What strain along [100] under uniaxial stress brings the density of Cd2TeSe (P4/nmm) to 6.906 g/cm³, within 0.007 g/cm³? This was settled by calculations with r2SCAN, using VASP 6.6.1. Only -1.5, 0, +1.5 and +3 % are available as settings for these runs.

A value of 6.955 g/cm³ was obtained from the first run, at 0 %. So far the value is too high. The next setting, +3 %, was picked on the side indicated by the fact that stretching a crystal usually lowers its density, and it gave 6.886 g/cm³. A linear estimate from the last two runs puts the target at about +2.1 %, so the nearest setting available, +1.5 %, was used next. It gave 6.921 g/cm³. The target of 6.906 g/cm³ could not be met within the tolerance. It falls between the results for +1.5 % and +3 %, two neighbouring settings, and of these +1.5 % is closer, with 6.921 g/cm³. Interpolating linearly between the two results places the target at about +2.1 %.